Search among crystals that contain cerium for a specified band gap

The aim is to identify which of 10 crystals that contain cerium has a band gap of 1.3 eV, within 0.1 eV. The band gap is calculated for one candidate at a time with PBE in VASP 6.6.1.

For each candidate, the formation energy has been obtained in earlier calculations. These values are listed here.

| candidate | structure | formation energy (eV/atom) |
|---|---|---|
| CeAg2As2 | P-3m1 | -0.6022 |
| Ce2Sb | I4/mmm | -0.7491 |
| Ce3SnO8 | P4/mmm | -2.8929 |
| Ce2SiSnO8 | I-4m2 | -2.7001 |
| CeY | R-3m | 0.0968 |
| SrCeO3 | P3m1 | -3.1216 |
| CeCo2SiGe | I4mm | -0.6687 |
| CeZr3O8 | Pm-3m | -3.3759 |
| LaCeTa2S2 | P4mm | -0.7428 |
| CeAsS | P4/nmm | -1.5639 |

Among crystals that contain cerium, a higher formation energy has mostly been found together with a smaller band gap in earlier results, and the search is guided accordingly.

A first calculation for SrCeO3 gave a band gap of 1.9 eV. As the last result is too high, Ce2SiSnO8, with a higher formation energy (-2.7001 eV/atom), was calculated next and gave 1.3 eV. This is within the tolerance of the target, so this crystal is the one sought, and the search was ended after two runs.